# Share of O replaced by S as a means of fixing the bulk modulus of CdO (rock salt)

Target: a bulk modulus of 82.1 GPa ± 3.0 GPa for CdO (rock salt). Parameter varied: share of O replaced by S. Method: MACE-MPA-0, MACE. The available settings are limited to 0, 25, 50, 75 and 100 %, and each run uses one of these.

First setting: 50 %. Result: 104.7 GPa. Too high. To learn which direction lowers it, the next run is at 25 %, which gives 115.4 GPa. This moved away from the target. Going to the other side, at 75 %, gives 83.3 GPa. This meets the target of 82.1 GPa within the tolerance, and the search stops here.

The following table lists the runs in full, in the order in which they were done.

```
share replaced (%)  bulk modulus (GPa)
50                               104.7
25                               115.4
75                                83.3
```